Searching films that contain zirconium for a chosen surface energy

Which of 10 films that contain zirconium has a surface energy of 1.81 J/m², within 0.03 J/m²? We answer this by calculating the surface energy with r2SCAN+D3(BJ)-ATM in the unnamed plane-wave code, one candidate after the other. The table below lists the mean nearest-neighbour distance of every candidate, as known from earlier calculations.

| candidate | crystal structure | film | mean nearest-neighbour distance (Å) |
|---|---|---|---|
| Sr2ZrTiO6(100) | I4/m | 5.6 Å | 2.009 |
| ZrZnAgC2(100) | I-4m2 | 4.1 Å | 2.044 |
| Zr2AuIrSn2(11-20) | R3m | 4.5 Å | 2.633 |
| Ba2ZrO4(100) | I4/mmm | 6.3 Å | 2.233 |
| ZrSO(101) | P4/nmm | 9.3 Å | 2.270 |
| BaZrO3(100) | I4/mcm | 9.0 Å | 2.150 |
| ZrTiC2(110) | P4/mmm | 11.4 Å | 2.203 |
| ZrO2(110) | P2_1/c | 7.3 Å | 2.023 |
| Li2MgZrO4(100) | I-4m2 | 6.3 Å | 2.042 |
| ZrPd7As2(100) | I4/mmm | 6.1 Å | 2.544 |

In earlier results for films that contain zirconium, the surface energy has mostly been higher where the mean nearest-neighbour distance is larger, so the mean nearest-neighbour distance serves as a guide for picking candidates.

Our first calculation, for Sr2ZrTiO6(100), gives a surface energy of 1.24 J/m². That is too low, so the next candidate has a larger mean nearest-neighbour distance: ZrPd7As2(100), with 2.544 Å. It gives 1.58 J/m². The target lies above this result, so the search continues with Zr2AuIrSn2(11-20), which has a larger mean nearest-neighbour distance of 2.633 Å. It yields 1.80 J/m². Its result is within the tolerance, so the search stops here with this crystal as the answer.